Among 10 crystals that contain lead, the search is for one with a bulk modulus of 9.2 GPa within 0.7 GPa, using PET-OMat-S calculations in UPET, one candidate at a time. For each candidate, the mean nearest-neighbour distance is already known from earlier calculations:

```
candidate           mean nearest-neighbour distance (Å)
GeSnPb6C4 (C2)                                     2.44
Pb5TeSe2S2 (R-3m)                                  3.08
Cs8BaPbBr12 (R-3)                                  3.35
Mg3SnPb2Se3S3 (Cm)                                 2.77
Si3Ge5Pb3C (P3m1)                                  2.43
ScVPb2O6 (P4/mmm)                                  2.11
Mn2HgPb (P4/mmm)                                   2.93
Pb3SeS2 (P2/m)                                     3.02
CdPb3Se2S2 (R-3m)                                  2.97
ZrGe5Pb4 (I-4)                                     2.74
```

For crystals that contain lead, earlier results point to a link: a larger mean nearest-neighbour distance usually comes with a lower bulk modulus. The search uses this as a guide. The search opens with ScVPb2O6, which gives 142.6 GPa. Too high. Next comes Cs8BaPbBr12, whose mean nearest-neighbour distance is larger, at 3.35 Å, and its result is 9.3 GPa. Its value matches the target of 9.2 GPa within the tolerance, so the search ends here.